## Adjustment of biaxial strain in the (001) plane to reach a set volume per atom for SiGe7 (Cmm2)

For SiGe7 (Cmm2), the biaxial strain in the (001) plane giving a volume per atom of 21.9 Å³, to within 0.1 Å³, was sought through a series of calculations with Tersoff in LAMMPS 22 Jul 2025. Calculations could be carried out only at -1, 0, +1 and +2 %.

Starting at +1 %, the calculation returned 22.6 Å³. It was known that stretching a crystal usually gives it more volume. As the value was too high, -1 % was chosen next, and it gave 21.9 Å³. The target of 21.9 Å³ was thereby met within the tolerance, and the search ended after two runs.